Here is our question. Which of 10 crystals that contain yttrium has a density of states near the Fermi level of 0.60 states/eV per atom, within 0.02 states/eV per atom? We calculate the density of states near the Fermi level for one candidate at a time, using AM05 in SIESTA. All structures had been relaxed in advance. That relaxation used PBE, a different method. The table below lists the mean atomic mass of every candidate. These values are already known.

```
candidate         structure  mean atomic mass (u)
Y2AlGe2Sn              C2/m                 78.13
YInSb2N4               Pmm2                 62.91
YPt2Sb2              I4/mmm                144.52
YPt2Si2              I4/mmm                107.05
YInB2N4                Pmm2                 35.17
YInAs2N4              P-4m2                 51.20
YPt2Pb2              I4/mmm                178.69
YGa2Pt2              I4/mmm                123.70
YPt2Sn2              I4/mmm                143.30
YFeTe3     cubic perovskite                105.51
```

Earlier work on crystals that contain yttrium gives us a hint. If the mean atomic mass is higher, the density of states near the Fermi level is mostly higher as well. We follow this hint when choosing.

The first candidate is YInAs2N4. Its density of states near the Fermi level comes out as 0.07 states/eV per atom.

The value lies below the target. The next candidate should have a higher mean atomic mass. YPt2Si2 has 107.05 u, and it gives 0.57 states/eV per atom.

This result is too low. So we pick a crystal with a higher mean atomic mass. We choose YPt2Sn2, whose mean atomic mass is 143.30 u. It gives 0.52 states/eV per atom.

This step did not help. The result for YPt2Sn2 went the wrong way. The mean atomic mass is only a rough guide. So we keep searching. To raise the result, YPt2Sb2 is tried, with a higher mean atomic mass of 144.52 u. It gives 0.35 states/eV per atom.

Here the rule of thumb fails. YPt2Sb2 moved us away from the target. The mean atomic mass does not explain everything. We continue. To bring the result up, we pick a crystal with a higher mean atomic mass, namely YPt2Pb2 (178.69 u), and obtain 0.59 states/eV per atom.

This is the crystal we were looking for. The search stops here.